## PtN2 (Pa-3): finding the share of N replaced by As that gives the wanted mean nearest-neighbour distance

The question here is which share of N replaced by As gives PtN2 (Pa-3) a mean nearest-neighbour distance of 1.74 Å, within 0.04 Å. I calculated it with PBEsol in VASP. I have 0, 25, 50, 87.5 and 100 % to choose from when setting up runs, and nothing in between.

I started at 87.5 %, which gives 2.33 Å. Too high so far. With only one point the direction is unclear, so the second run is at 100 %, giving 2.45 Å.

Drawing a straight line through the last two results puts the target near 26 %. So next is 25 %, giving 1.75 Å. The target of 1.74 Å is met within the tolerance, and the search stops.

Below is the full list of runs, in the same order as I carried them out.

\begin{tabular}{lr}
\hline
share replaced (\%) & mean nearest-neighbour distance (Å) \\
\hline
87.5 & 2.33 \\
100 & 2.45 \\
25 & 1.75 \\
\hline
\end{tabular}